Finding a crystal with a given longitudinal speed of sound among crystals that contain magnesium

Among 9 crystals that contain magnesium, the one with a longitudinal speed of sound of 3.44 km/s is to be found, to within 0.10 km/s. The candidates are calculated one at a time in UPET 0.3.1 with PET-OMAD-S. The following table lists the mean atomic mass of each candidate, which is already known.

| candidate | mean atomic mass (u) |
|---|---|
| Mg5Al3 (Amm2) | 25.31 |
| Mg2Ge (P4/nmm) | 40.41 |
| MgPtPb (Imma) | 142.19 |
| MgSnN2 (P3m1) | 42.76 |
| MgCdS2 (R3m) | 50.21 |
| LiMgP (half-Heusler) | 20.74 |
| Mg4ZnHgSe2S4 (Cm) | 54.11 |
| SrMgCuSb2 (P3m1) | 83.80 |
| Mg3Te2Se (P3m1) | 67.85 |

The choice of candidates can be guided by earlier results for crystals that contain magnesium. In those, the longitudinal speed of sound was mostly lower when the mean atomic mass was higher. First, MgCdS2 is calculated, and a value of 4.77 km/s is found. The result lies above the target. For this reason Mg3Te2Se is taken next, as its mean atomic mass is higher (67.85 u). A value of 3.77 km/s is obtained. A straight line through the last two results puts the target at a mean atomic mass of about 73.67 u. Of the remaining candidates, SrMgCuSb2 comes nearest, with 83.80 u, and gives 3.50 km/s. A value of 3.50 km/s is found for SrMgCuSb2, which is close enough to 3.44 km/s. The search ends here, after three runs.